Matching a chosen ionisation energy within films with (010) faces

This search goes through 11 films with (010) faces one at a time, calculating the ionisation energy with PBEsol in GPAW 26.7.0, until one reaches 5.229 eV within 0.040 eV. The band gap of each candidate is known from earlier calculations:

| candidate | crystal structure | film | band gap (eV) |
|---|---|---|---|
| Ga4SbAs3(010) | Cm | 10.2 Å | 1.016 |
| Si3Sn(010) | Fmm2 | 9.6 Å, H-capped | 0.685 |
| GeSnS2(010) | Cm | 7.8 Å | 0.815 |
| Si2P2S(010) | Cmc2_1 | 12.5 Å | 1.211 |
| GaCuSeS(010) | Cc | 11.5 Å | 1.072 |
| NaNO2(010) | Imm2 | 5.4 Å | 2.587 |
| LiAsSe2(010) | Cc | 10.8 Å | 0.759 |
| SnS(010) | Pnma | 4.0 Å | 1.180 |
| Al2In3SbP4(010) | Cm | 8.2 Å | 1.202 |
| CsI3(010) | Pnma | 6.8 Å | 1.939 |
| Ge2SeS(010) | Cm | 9.6 Å | 0.548 |

The choice is steered by earlier results for films with (010) faces, in which band gap and ionisation energy mostly rise together, a larger band gap going with a higher ionisation energy.

We begin with NaNO2(010). Its ionisation energy is calculated as 6.292 eV. Too high. Moving to a smaller band gap, we try Si2P2S(010) (1.211 eV), which gives 5.590 eV. That is too high, so a crystal with a smaller band gap is next: GeSnS2(010), whose band gap is 0.815 eV. It gives 4.678 eV. The last two results, joined by a straight line, point to a band gap of about 1.054 eV. Running GaCuSeS(010) (1.072 eV), the nearest remaining, gives 5.261 eV. That is the one. Four runs in all.